Volume per atom of PdSe2 (Pa-3) as a function of biaxial strain in the (111) plane

Sought: the biaxial strain in the (111) plane that gives PdSe2 (Pa-3) a volume per atom of 20.652 Å³ ± 0.020 Å³. Method: PBE. Program: GPAW. Calculations are available only at -0.8, 0, +0.8 and +1.6 %.

The search begins at 0 % with a result of 20.525 Å³. The result is too low. The next setting, +0.8 %, was taken on the side indicated by the fact that stretching a crystal usually gives it more volume. It gave 20.664 Å³.

This is within the tolerance of the target, and the search ends. Exactly 20.652 Å³ corresponds, by interpolation between the runs, to about +0.731 %.